### Ta2NbCN2 (Amm2): density of states near the Fermi level against thickness of a film with (010) faces

Question: at which thickness of a film with (010) faces does the density of states near the Fermi level of Ta2NbCN2 (Amm2) reach 0.53 states/eV per atom, within 0.03 states/eV per atom? Calculations with LDA in VASP answer it. We can run at 4.6, 9.1, 13.7 and 18.2 Å only.

The search starts at 13.7 Å, which gives 0.42 states/eV per atom. Too low. One run gives no direction, so the second is at 9.1 Å, giving 0.52 states/eV per atom. This meets the target of 0.53 states/eV per atom within tolerance, and no further runs are needed.